The question is which shear strain between [11-20] and [0001] brings the minimum direct gap of Si3N4 (P31c) to 4.68 eV within 0.01 eV. I calculate this with PBE in Quantum ESPRESSO 7.5. I can give results for 0, +1.5, +3 and +4.5 % only, since these are the settings at which runs are possible.

The first run, at 0 %, gives 4.72 eV. At the extreme setting used first, the computed value is too high. The remaining settings lie on a single side, and +1.5 % is taken next. It gives 4.71 eV. The last step went the right way but not far enough, so I go on to +3 %. It gives 4.68 eV. With this, the search is done. The result is within the tolerance, and it took three runs.